The question addressed is which of 10 crystals that contain cadmium has a volume per atom of 28.855 Å³, within 0.300 Å³. The volume per atom is calculated one candidate at a time with PBE0 in VASP 6.6.1.

The mean atomic mass of each candidate is already known and is listed below.

| candidate | structure | mean atomic mass (u) |
|---|---|---|
| LiCdAgSiSe4 | I-4 | 71 |
| NaAlCd2Te4 | I-42m | 98 |
| LiAlCd2Te4 | I-42m | 96 |
| AlCd2AgTe4 | I-42m | 109 |
| CdTe | P6_422 | 120 |
| InCdAgSiSe4 | I-4 | 85 |
| AlCd2AuTe4 | I-42m | 120 |
| CdAgAuSiSe4 | I-4 | 95 |
| CdS | wurtzite | 72 |
| AlCd2CuTe4 | I-42m | 103 |

Among crystals that contain cadmium, a higher mean atomic mass has mostly been found together with a larger volume per atom in earlier results. The choice of the next candidate is guided by this.

1. A first calculation was made for AlCd2AgTe4, giving 32.974 Å³.
2. The last result lies above the target, which points to a crystal with a lower mean atomic mass. InCdAgSiSe4, at 85 u, produces 28.886 Å³.

With this result, the crystal sought is identified, and the search is stopped.